## Finding the pressure that gives Fe2Ni3Pt3 (Cmmm) a target maximum atomic spin moment

Calculations with PBE, done in Quantum ESPRESSO, are used to find the pressure at which the maximum atomic spin moment of Fe2Ni3Pt3 (Cmmm) comes to 3.064 μB, within a tolerance of 0.007 μB. For reference, the available settings are 0, 5, 10, 15 and 20 GPa, and no others.

The search starts at 0 GPa, with a result of 3.171 μB. A value above the target at the outermost setting leaves settings on one side only. The next, 5 GPa, yields 3.134 μB.

From the last two runs, a linear estimate gives roughly 14.5 GPa. The next run is at 15 GPa, the nearest available setting, with a result of 3.068 μB. That is close enough to the target of 3.064 μB, and the search stops here.